# Search over share of In replaced by Y for a set density in In2O3 (Pbcn)

The target is a density of 7.16 g/cm³ for In2O3 (Pbcn), with a tolerance of 0.10 g/cm³. The setting varied is share of In replaced by Y. Each run is a MACE-MPA-0 calculation in MACE. Calculations can be run at 0, 25, 62.5, 75 and 100 % and at no other settings.

The first calculation is done at 100 %. It gives 5.19 g/cm³. The search began at the end of the range. That first value was too low. So the remaining settings all lie on one side. Next comes 75 %, which gives 5.64 g/cm³. The last step went the right way but not far enough. The next run is at 25 %, further on. It gives 6.66 g/cm³. A straight line through the last two runs reaches the target at about 0 %. The nearest available setting is 0 %. It gives 7.20 g/cm³. The result of 7.20 g/cm³ at 0 % meets the target of 7.16 g/cm³. In total the search needed four runs.